**Which strain along [010] under uniaxial stress yields the wanted band gap in KTlO (C2/m)**

The goal is the strain along [010] under uniaxial stress at which KTlO (C2/m) has a band gap of 2.16 eV, to within 0.01 eV. Each run uses DD-PBE0 in VASP 6.6.1. All crystal structures had been relaxed with PBEsol before these calculations. Calculations can be done for -3.6, -2.4, -1.2 and 0 % and for no other setting.

At -2.4 %, the result is 2.14 eV. The value is too low, and one point gives no direction. A second run at -3.6 % gives 2.11 eV.

A straight line through the last two results points to -1.6 %. The nearest setting we can use is -1.2 %. It gives 2.16 eV. Close enough to the target of 2.16 eV. The search ends after three runs.